This section determines the share of O replaced by As required for Ta2O5 (Pmmn) to reach a distance to the site's neighbours of 2.3959 Å within 0.0060 Å. All runs were performed in the unnamed plane-wave code at the r2SCAN level. Calculations are available only at 0, 2.5, 5 and 10 %.

Starting at 5 % gave 2.4095 Å. As the result lies above the target and the trend is not yet known, a second point was calculated at 10 %, with the result 2.5352 Å. The step was in the wrong direction. A run at 0 %, on the other side, resulted in 1.8996 Å. As the results at 0 % and 5 % fall on either side of the target, 2.5 % was calculated next and gave 2.3940 Å. With this result inside the tolerance, the search was concluded after four runs.

All runs described above are listed in the following table in the order in which they were carried out.

```
share replaced (%)	mean distance to neighbours (Å)
5	2.4095
10	2.5352
0	1.8996
2.5	2.3940
```